Calculations with LDA, performed in CP2K, are used to find the pressure that brings the density of Ga3InTe2Se2 (P3m1) to 5.99 g/cm³ within 0.05 g/cm³. Runs are possible at 0, 1, 2 and 4 GPa only, and no other settings were considered.

The search is started at 0 GPa, which yields 5.54 g/cm³. Because pressure raises the density, and the current value is too low, the search was moved to 2 GPa. There, 5.86 g/cm³ was obtained. The previous step went in the right direction but not far enough. The next calculation is therefore performed further on, at 4 GPa, and gives 6.10 g/cm³. No setting was found within the tolerance. The target, 5.99 g/cm³, falls between the values for the neighbouring settings 2 GPa and 4 GPa, of which 4 GPa comes closest with 6.10 g/cm³. A straight line between them gives the target at approximately 3.1 GPa.